Which pressure puts the lattice parameter c of Re (hcp) at 4.4718 Å, within 0.0020 Å? Calculations with LAK in VASP settle it. Runs are only available at 0, 2, 4, 6 and 8 GPa.

I started at 0 GPa and got 4.5027 Å.

So far the result is too high. Because pressure usually shortens the lattice parameters, the setting moves to 4 GPa, which gives 4.4873 Å.

Drawing a straight line through the last two results gives about 8.0 GPa. At 8 GPa, the closest setting, the result is 4.4725 Å.

That is within the tolerance, so the search stops here.

For reference, here are all the runs in the order they were made.

```
pressure (GPa)   c (Å)
0               4.5027
4               4.4873
8               4.4725
```